Here's the question. We have 10 crystals that contain fluorine. Which one has a band gap of 3.6 eV, within 0.2 eV? We calculate the band gap with revPBE in FLEUR MaX-R8.1, one candidate at a time. The structures weren't relaxed with the same method. That was done beforehand with PBEsol. Here's the mean atomic mass of each candidate. That part is known already.

| candidate | mean atomic mass (u) |
|---|---|
| CsNaF2 (P4/mmm) | 48 |
| PbClF (P4/nmm) | 87 |
| RbKNiF6 (F-43m) | 33 |
| Na3Cl2F (I4/mmm) | 26 |
| SrClF (P4/nmm) | 47 |
| LaTeF (P4/nmm) | 95 |
| MgF2 (rutile) | 21 |
| SrF2 (fluorite) | 42 |
| TiTl2F6 (P-3m1) | 63 |
| CsKF2 (P4/mmm) | 53 |

Earlier results for crystals that contain fluorine show a pattern. Those with a higher mean atomic mass mostly have a smaller band gap. We use that to pick the next candidate.

Start with CsKF2. It comes out at 5.5 eV.

That's above the target. We go for a higher mean atomic mass: TiTl2F6, with 63 u. Result: 3.7 eV.

Good. This is the crystal we wanted.